**Screening densities of crystals of space group P3m1**

The aim is a density of 3.54 g/cm³, within 0.10 g/cm³, among 9 crystals of space group P3m1. Each candidate gets its own PET-OMAD-S calculation in UPET.

For guidance, the table gives the known mean atomic mass of every candidate.

```
candidate    mean atomic mass (u)
Zr2Mo3Sn2C3                    74
Zn2CdSe3                       80
AuGe2SbTe5                    122
Mg2ZnTe2S                      67
In6Sb4AsP                     107
WSi3C4                         40
AlGa3PN3                       39
Al3GaAs2P2                     45
ZnCd2TeSe2                     96
```

Earlier results for crystals of space group P3m1 show that those with a higher mean atomic mass mostly have a higher density. This guides the choice among the candidates.

First candidate: In6Sb4AsP, with a density of 5.56 g/cm³. Too high. Next is Mg2ZnTe2S, which has a lower mean atomic mass (67 u), giving 3.97 g/cm³. The result lies above the target, so the search moves to a lower mean atomic mass. Al3GaAs2P2, at 45 u, gives 3.49 g/cm³. Close enough to 3.54 g/cm³. This crystal is the one, found after three runs.